Here we search 11 crystals of space group P3m1 that contain selenium for one with a formation energy of −0.456 eV/atom, with a tolerance of 0.050 eV/atom. Each step is a rev-vdW-DF2 calculation in VASP for a single candidate. We already have the mean atomic mass for all the candidates, as listed here.

| candidate | mean atomic mass (u) |
|---|---|
| SnPbSeC | 104.2 |
| WMoSe3S | 91.5 |
| Zr2PtSe4S2 | 84.2 |
| Pt5Se3S7 | 95.8 |
| Re3WTe6Se2 | 138.8 |
| ZrTi3Te3Se5 | 84.4 |
| HfWSe4 | 113.0 |
| VW3Te4Se4 | 119.1 |
| Ta3WSe7S | 109.3 |
| Ti3WTe6Se2 | 104.2 |
| GaIn3Se4 | 91.3 |

Earlier results tell us something helpful about crystals of space group P3m1 that contain selenium: those with a higher mean atomic mass mostly have a higher formation energy. We let this guide the search.

To begin, we take Zr2PtSe4S2, which gives −1.101 eV/atom. We are below the target, so we go to SnPbSeC, whose mean atomic mass of 104.2 u is higher. This gives 0.528 eV/atom. A linear estimate from the last two results suggests a mean atomic mass of about 92.1 u. Among the crystals still left, WMoSe3S is nearest, at 91.5 u. Its result is −0.699 eV/atom. From a linear estimate through the last two points, the target lay near a mean atomic mass of 94.0 u. The nearest candidate left was Pt5Se3S7, with 95.8 u. Its result was −0.439 eV/atom. This lies within the tolerance, so the search ends with this crystal.